**Screening of crystals that contain chlorine for a chosen value of the minimum direct gap**

This search targets a minimum direct gap of 3.2 eV (within 0.1 eV) among 11 crystals that contain chlorine. I calculate candidates one by one with PBE in VASP 6.6.1.

Earlier calculations give the formation energy for each candidate, as summarised below.

```json
[
  {"candidate": "CsSnI2Cl (Pmmm)", "formation energy (eV/atom)": -1.167},
  {"candidate": "Cs2RbLaCl6 (Fm-3m)", "formation energy (eV/atom)": -2.189},
  {"candidate": "Cs4RbBr2Cl3 (P4/mmm)", "formation energy (eV/atom)": -1.889},
  {"candidate": "SrMgCl4 (R-3m)", "formation energy (eV/atom)": -2.018},
  {"candidate": "ZnPb2Cl6 (I4/mmm)", "formation energy (eV/atom)": -1.015},
  {"candidate": "Li3AgBrCl3 (I4mm)", "formation energy (eV/atom)": -1.425},
  {"candidate": "CsLiICl (R3m)", "formation energy (eV/atom)": -1.577},
  {"candidate": "Ba2MgCl6 (P-3m1)", "formation energy (eV/atom)": -2.218},
  {"candidate": "CsCdI2Cl (Pmmm)", "formation energy (eV/atom)": -1.176},
  {"candidate": "Li6IClO2 (P4/mmm)", "formation energy (eV/atom)": -1.688},
  {"candidate": "CsKICl (R3m)", "formation energy (eV/atom)": -1.784}
]
```

I guide the selection by a trend seen in earlier results for crystals that contain chlorine: a higher formation energy mostly comes with a smaller minimum direct gap.

A first calculation for CsSnI2Cl yields 1.8 eV. Since the value is too low, the next candidate should have a lower formation energy. I take Li6IClO2 (-1.688 eV/atom), which yields 4.3 eV. A straight line through the last two results puts the target at a formation energy of about -1.459 eV/atom. Of the remaining candidates, Li3AgBrCl3 (-1.425 eV/atom) comes closest and gives 3.2 eV. This crystal is the one sought, as its value is close enough to 3.2 eV to meet the tolerance.